Which of the 12 crystals that contain tin reaches a mean nearest-neighbour distance of 2.66 Å, within 0.03 Å? To answer this, LDA calculations in GPAW are run for one candidate at a time. Known in advance, the mean atomic mass of the candidates is shown below.

\begin{tabular}{lrr}
\hline
candidate & structure & mean atomic mass (u) \\
\hline
GeSn4C3 & P3m1 & 72.94 \\
Si14SnC & P-42m & 32.74 \\
SnPb2S3 & P-3m1 & 104.88 \\
CdSn2Se2S & P3m1 & 89.97 \\
Cu3Sn & Pmmn & 77.34 \\
Ni3Sn & Cu3Au type & 73.70 \\
ZrPdSn & half-Heusler & 105.45 \\
BaSrTiSnO6 & Pmmm & 48.75 \\
CuAgSn & I4/mmm & 96.71 \\
YPt2Sn & Heusler & 149.44 \\
Ni4CuSn5 & P4/m & 89.19 \\
NaSnN & P6\_3mc & 51.90 \\
\hline
\end{tabular}

For crystals that contain tin, earlier results point to a link: a higher mean atomic mass usually comes with a larger mean nearest-neighbour distance. The search uses this as a guide.

First in line is BaSrTiSnO6, whose mean nearest-neighbour distance is 2.13 Å. Too low. Next comes ZrPdSn, whose mean atomic mass is higher, at 105.45 u, and its result is 2.71 Å. Linear estimation from the last two results suggests a mean atomic mass of about 100.56 u. With 96.71 u, CuAgSn is the nearest candidate left. It yields 2.66 Å. Its value matches the target of 2.66 Å within the tolerance, so the search ends here.